**Finding the share of S replaced by Te that gives SrS (rock salt) the wanted Poisson's ratio**

So here's the problem: for SrS (rock salt), what share of S replaced by Te gives a Poisson's ratio of 0.2326, to within 0.0006? We'll work it out with PBEsol calculations in Quantum ESPRESSO 7.5. The set of possible runs is limited to 0, 25, 50, 75 and 100 %.

We start at 50 % and get 0.2385. We're above the target, and from one run we can't see which way to go. The next run, at 25 %, gives 0.2351. If we draw a straight line through the last two runs, it reaches the target at about 7 %. The nearest setting we can use is 0 %, and that gives 0.2330. That meets the target of 0.2326 within the tolerance. The search took three runs in total.